The task is to find, among 11 crystals of space group P4/mmm, one whose mean nearest-neighbour distance is 2.02 Å, within 0.04 Å. Candidates are calculated one after another with PBEsol in VASP 6.6.1.

For each candidate, the mean atomic mass is known in advance:

| candidate | mean atomic mass (u) |
|---|---|
| TaNbSi4 | 64.37 |
| Sr6SbPN2 | 70.65 |
| AuAs3 | 105.43 |
| Sr2VGaO6 | 39.19 |
| Tl3I2Br | 157.81 |
| W3Mo | 161.87 |
| Sr2TaRuO6 | 55.33 |
| Cd7Sn | 113.20 |
| Hg2TeSe | 151.94 |
| Mn4Co3Ni | 56.91 |
| IrWO6 | 59.01 |

Earlier results for crystals of space group P4/mmm point to a trend. A higher mean atomic mass mostly comes with a larger mean nearest-neighbour distance, so we pick candidates accordingly.

The calculation for Cd7Sn, our first candidate, gives a mean nearest-neighbour distance of 3.09 Å.

The value is above the target. A lower mean atomic mass is therefore sought, and Sr2TaRuO6 (55.33 u) is calculated next, giving 2.11 Å.

That result is too high, so a crystal with a lower mean atomic mass comes next: Sr2VGaO6, whose mean atomic mass is 39.19 u. It gives 2.03 Å.

The result is close enough to 2.02 Å, so we have found the crystal we were after.